**Setting the volume per atom of CoRh (R-3m) by biaxial strain in the (11-20) plane**

This memo tracks a search on CoRh (R-3m). The biaxial strain in the (11-20) plane is varied until the volume per atom is 13.003 Å³ within 0.030 Å³. All runs use PBE in VASP. Runs are possible at 0, +1.2, +2.4 and +3.6 % only.

Run 1 at +2.4 % gives 13.243 Å³. It is known that stretching a crystal usually gives it more volume. The value is too high, so 0 % is the next setting. It gives 12.799 Å³. A linear estimate puts the target near +1.1 %. The run at +1.2 %, the nearest available, gives 13.017 Å³. The target was 13.003 Å³. This result is within the tolerance, so the search stops.